Crystals of three elements: selection by density of states at the Fermi level

Among 8 crystals of three elements, a crystal is sought whose density of states at the Fermi level is 0.20 states/eV per atom, within 0.03 states/eV per atom. Each candidate is calculated in turn with MS2, using VASP. The structures used were those relaxed previously with PBEsol, a separate method. The following table lists the mean atomic mass of each candidate, which is already known.

| candidate | mean atomic mass (u) |
|---|---|
| In2AgN (P4/mmm) | 88 |
| CaLa3In4 (I4mm) | 115 |
| AgHg2N (P4/mmm) | 131 |
| Na2AgN (P4/mmm) | 42 |
| LiLa3In4 (I4mm) | 110 |
| La3ScIn4 (I4mm) | 115 |
| LaCo2As2 (I4/mmm) | 81 |
| TaNbN2 (P-6m2) | 75 |

Within crystals of three elements, earlier data show that crystals with a higher mean atomic mass mostly also have a higher density of states at the Fermi level. This is used to direct the search.

The calculation for La3ScIn4, the first candidate, gives a density of states at the Fermi level of 0.96 states/eV per atom.

Since the result is too high, TaNbN2 is chosen next for its lower mean atomic mass of 75 u. The result is 0.18 states/eV per atom.

The crystal therefore meets the requirement, and the search stops after two runs.